The volume per atom of crystals of space group Cmcm: a targeted search

The aim is to find, among 10 crystals of space group Cmcm, a crystal whose volume per atom is 20.672 Å³ to within 0.800 Å³. Candidates were calculated one after another using rev-vdW-DF2 in Quantum ESPRESSO.

Each candidate is listed below together with its known mean atomic mass.

| candidate | mean atomic mass (u) |
|---|---|
| GeH4 | 15.3 |
| WO2F2 | 50.8 |
| AlB2P3 | 23.6 |
| GeS | 52.3 |
| CoSnH3 | 36.1 |
| Sn2SbS2I3 | 100.5 |
| GeTe | 100.1 |
| CuBiSeCl2 | 84.5 |
| Ge2SbSe2I3 | 100.7 |
| SnSe | 98.8 |

In earlier results for crystals of space group Cmcm, crystals with a higher mean atomic mass have mostly shown a larger volume per atom. This observation is used to choose among the candidates.

The search begins with GeH4, which gives 8.822 Å³. The next candidate is GeS, selected for its higher mean atomic mass of 52.3 u, since the previous value was too low. Its result is 20.156 Å³. The result falls within the tolerance, so this crystal is the one that was looked for, and the search ends after two runs.